Target: a lattice parameter c of 38.8390 Å for ZrSiC2 (P3m1), within 0.0300 Å, to be reached by adjusting the pressure. Runs use PBEsol in VASP. Possible settings: 0, 3, 6 and 9 GPa only.

At 0 GPa the result is 39.0730 Å. Next run: 6 GPa, chosen because the value is too high and pressure usually shortens the lattice parameters. It gives 38.7343 Å. Following a straight line through the last two runs, about 4.1 GPa should hit the target. At 3 GPa, the nearest setting available, the result is 38.8976 Å. No setting meets the target of 38.8390 Å. The results of 3 GPa and 6 GPa, neighbouring settings, lie on either side of it, but neither is within the tolerance. Closest is 3 GPa, with 38.8976 Å. A straight line between the two results reaches 38.8390 Å at about 4.1 GPa.